A target formation energy of -0.254 eV/atom, with a tolerance of 0.010 eV/atom, is set for In3Sb3Te8Se (Cm). The required share of Te replaced by S is located by calculations with PBE+D3 in SIESTA 5.4.2. Runs are possible only at the following settings: 0, 37.5, 50, 75 and 100 %.

A value of -0.336 eV/atom results from the initial run at 37.5 %. A second run at 75 % is needed, because the first value is too low and one run gives no direction. It yields -0.447 eV/atom. A linear estimate from the last two runs places the target at about 10 %. The run is made at 0 %, the nearest available setting, and gives -0.255 eV/atom. The search is concluded after three runs. The setting 0 % gives -0.255 eV/atom, which meets the target of -0.254 eV/atom.